Here the question is at which pressure the mean nearest-neighbour distance of MgCd2S3 (P6_3mc) comes to 2.44 Å (within 0.01 Å). Calculations with PBE in VASP 6.6.1 provide the answer. Runs are available at 0, 1.5, 3, 4.5 and 6 GPa and at no other settings.

Our first calculation was done at 0 GPa. It yields 2.52 Å. The value so far is too high. Since pressure usually brings the atoms closer together, the next run moved to 3 GPa, which gave 2.48 Å. The linear estimate based on the last two runs is about 6.0 GPa. Running at 6 GPa, the nearest setting on offer, gives 2.44 Å. This is within the tolerance of the target value, so the search ends here after three runs.